# The electron affinity of films that contain magnesium: a search for a target value

Here we search among crystals. There are 11 films that contain magnesium to choose from. We want an electron affinity of 1.731 eV (within 0.090 eV). Each calculation uses GPAW 26.7.0 with PBE0@PBE and covers one candidate. Before these calculations, each structure was relaxed with PBE. Earlier calculations give the band gap of each candidate. They are listed below.

```
candidate,crystal structure,film,band gap (eV)
MgZnSeS(11-20),P3m1,12.1 Å,4.05
MgZnTe2(11-20),P3m1,6.7 Å,3.74
Mg3Zn2O5(001),Immm,22.7 Å,3.64
MgZnCdTe3(11-20),P3m1,4.5 Å,3.76
BaMg2P2(11-20),P-3m1,6.6 Å,2.17
MgSiO3(10-11),R-3,7.9 Å,5.56
MgCd2O3(10-10),P-3m1,5.6 Å,2.55
Mg2ZnO3(010),Immm,6.4 Å,4.74
CsMgICl2(11-20),–,"7 Å, I at the surface",5.15
MgHf2O5(001),Cmcm,15.7 Å,5.93
MgTe(10-10),P6_3mc,12.0 Å,3.38
```

Among films that contain magnesium, a larger band gap mostly goes with a smaller electron affinity. This guides our choice.

1. Our first calculation is for BaMg2P2(11-20). It gives 2.444 eV.
2. Since the value exceeds the target, the next candidate should have a larger band gap. This is MgTe(10-10), at 3.38 eV, which yields 3.117 eV.
3. The result for MgTe(10-10) moved away from the target. This goes against the rule of thumb. So the band gap is not all that counts. We carry on. Since the value exceeds the target, the next candidate should have a larger band gap. This is CsMgICl2(11-20), at 5.15 eV, which yields 1.921 eV.
4. A linear estimate from the last two results points to a band gap near 5.43 eV. The closest remaining candidate is MgSiO3(10-11), with 5.56 eV. Its result is 1.727 eV.

This crystal is the one we were looking for.